The question here is at which strain along [110] under uniaxial stress the minimum direct gap of LaTa2AgO7 (I-4m2) reaches 1.569 eV, within 0.005 eV. We answer it with PBE calculations in Quantum ESPRESSO. Only the following settings are available for runs: -2, -1, 0, +1 and +2 %.

The first run, at 0 %, gives 1.537 eV.

Too low so far. A second run at +2 % will show which direction to take, and it gives 1.462 eV.

Going by a straight line through the two latest results, the target should be at roughly -0.9 %. So we take -1 %, the nearest available, and obtain 1.554 eV.

We are getting closer but are not there yet, so we continue to -2 % and obtain 1.566 eV.

The result falls within the tolerance, which completes the search.